Calculations with SevenNet-l3i5 in SevenNet 0.13.0 are used to identify which of 12 point defects in crystals that contain lead reaches a defect formation energy of 1.81 eV, within 0.40 eV. The candidates are treated one at a time.

Earlier calculations provide the outward shift of the neighbours of each candidate, as listed below.

```
candidate   crystal structure                                                    defect  mean outward shift of neighbours (Å)
Ru4Pb4O13               F-43m                 O vacancy (site 1 of 3), cell of 41 atoms                                 0.097
PbSbBrO2                 I4mm                              Sb vacancy, cell of 24 atoms                                 0.515
K2Ge2Pb2O7                P-3                 O vacancy (4-fold site), cell of 25 atoms                                -0.067
Mg5Pb                     R32                              Pb vacancy, cell of 23 atoms                                -0.070
Zr3PbO4F6               Fm-3m                              Zr vacancy, cell of 27 atoms                                 0.153
Ca3PbF8                P4/mmm                Ca vacancy (site 2 of 2), cell of 23 atoms                                 0.182
Sr2PbO4                  Pbam                O vacancy (next to 1 Pb), cell of 27 atoms                                -0.110
TiSnPb2O6                 R3m         Ti-on-Pb antisite (site 2 of 2), cell of 30 atoms                                -0.057
Ti3PbO8                  Cmmm  O vacancy (next to 1 O, 1 Pb and 2 Ti), cell of 23 atoms                                -0.200
Pb2SeS                   R-3m                               S vacancy, cell of 27 atoms                                 0.073
Pb2TeSe                    Cm         Te-on-Pb antisite (site 5 of 6), cell of 24 atoms                                -0.023
SiPbC2                   P3m1                Si vacancy (site 2 of 3), cell of 35 atoms                                 0.445
```

For point defects in crystals that contain lead, earlier work suggests a general tendency: where the outward shift of the neighbours is larger, the defect formation energy is mostly higher as well. The search makes use of this.

For the Te-on-Pb antisite in Pb2TeSe, the first crystal examined, the result is 1.38 eV.

Too low, then. Moving to a larger outward shift of the neighbours leads to the O vacancy in Ru4Pb4O13 (0.097 Å), for which the calculation returns 2.99 eV.

Linear estimation gives an outward shift of the neighbours of about 0.009 Å for the target. Among the candidates left, the S vacancy in Pb2SeS lies nearest at 0.073 Å, and its result is 1.73 eV.

With this value close to 1.81 eV, the search has found its crystal after three runs.